Among 12 crystals of space group Fmmm, we seek one whose volume per atom is 14.43 Å³ within 0.50 Å³, calculating candidates one by one with PBE in VASP 6.6.1. The mean atomic mass is already known for every candidate and is listed in the following table.

| candidate | mean atomic mass (u) |
|---|---|
| SnBi2Te4 | 149.58 |
| CaSi4 | 30.48 |
| HoY2Mn8Ge6 | 71.65 |
| La3Co8Si4B2 | 60.13 |
| Er3Mn8B6 | 59.18 |
| GeSn | 95.67 |
| Sm3Fe4Ru4B6 | 67.27 |
| Sr5Co4Rh10Si10 | 68.41 |
| Co | 58.93 |
| Y3Mn8C6 | 45.78 |
| Dy2Mn4Ni13Si9 | 55.73 |
| ZrTi2Sn2Pb2 | 119.83 |

For crystals of space group Fmmm, previous results indicate that the volume per atom tends to be larger when the mean atomic mass is higher. This tendency informs which candidate is tried.

The calculation for ZrTi2Sn2Pb2, the first candidate, yields 23.31 Å³.

The next candidate, HoY2Mn8Ge6, has a lower mean atomic mass, namely 71.65 u, since the last result was too high. Its value is 16.55 Å³.

Of the candidates not yet calculated, Dy2Mn4Ni13Si9, with a mean atomic mass of 55.73 u, lies nearest to the linear estimate of 56.54 u. It gives 12.59 Å³.

Joining the last two results by a straight line suggests a mean atomic mass near 63.13 u. Among those left, La3Co8Si4B2 (60.13 u) is the nearest and gives 14.12 Å³.

This is the crystal that was looked for, and no further candidates need be examined.